**Search over share of B replaced by Al for a target electron affinity in BN (single layer)**

At which share of B replaced by Al does the electron affinity of BN (single layer) come to 1.985 eV, within 0.060 eV? Calculations with PBE+D3 in Quantum ESPRESSO are used to answer this. The available settings were limited to 0, 25, 50, 75 and 100 %.

The search begins at 25 %, with a result of 1.525 eV. This is too low, and one run does not show which way to go, so a second run is made at 50 %. It gives 1.959 eV. Here the target of 1.985 eV is met within the tolerance, after two runs in total.